Our target is a lattice parameter a of 3.588 Å for LiScS2 (R-3m), within 0.005 Å. We vary the pressure and calculate each setting with optB88-vdW in SIESTA. We restrict the search to 0, 2, 4 and 8 GPa, since these are the only settings at which a run is possible.

We begin at 4 GPa, which gives 3.637 Å.

So far the result is too high. We know that pressure usually shortens the lattice parameters. This points us to 8 GPa, and the run there gives 3.588 Å.

The result matches 3.588 Å within the tolerance, which ends the search.